We want the mean nearest-neighbour distance of Ga2TeSeS (Cc) to be 2.384 Å, within 0.001 Å, and vary the share of Ga replaced by Al to get there. The calculations use HSE06 in VASP. The available settings are 0, 25, 50, 75 and 100 %. Runs at other values are not possible.

Starting at 100 %, the value comes out as 2.370 Å.

Next run: 75 %, which gives 2.373 Å. It was chosen because the first run used a setting at one end of the range and gave too low a value, so all remaining candidates lie on one side.

The value came closer but is still short of the target, so we continue to 25 % and get 2.384 Å.

Since this lies within the tolerance, the setting is accepted and the search ends.